The band gap of SrCaSn2O6 (P4/mmm) was calculated with SIESTA at the AM05 level for several values of the pressure, until a value of 1.291 eV was reached within 0.050 eV. Only the settings 0, 1.5, 3 and 6 GPa could be sampled in the calculations.

A first run at 6 GPa gave 1.403 eV.

The first run sat at the edge of the available settings and exceeded the target. The search therefore moved inward to 3 GPa, where the result was 1.173 eV. The search ends without a suitable setting. The target of 1.291 eV lies between the results for the neighbouring settings 3 GPa and 6 GPa, but neither of them is within the tolerance. The closest result, 1.403 eV, is obtained with 6 GPa. Linear interpolation between the two results places the target at approximately 4.5 GPa.